The question is at which thickness of a film with (110) faces the mean nearest-neighbour distance of CuBSe2 (I-42d) reaches 2.104 Å, within 0.002 Å. We answer it with PBEsol calculations in the unnamed code. Keep in mind that the calculations are available at 3.7, 5.6, 7.4 and 9.3 Å and at no other settings.

We start at 3.7 Å. This gives 2.054 Å. We began at the edge of the range of settings, and the value fell short. The search can only continue on the remaining side, and the next candidate is 7.4 Å, giving 2.099 Å. Since the last step moved toward the target without reaching it, we go further, to 9.3 Å, and obtain 2.105 Å. With 2.105 Å at 9.3 Å, the value is close enough to 2.104 Å, and the search ends.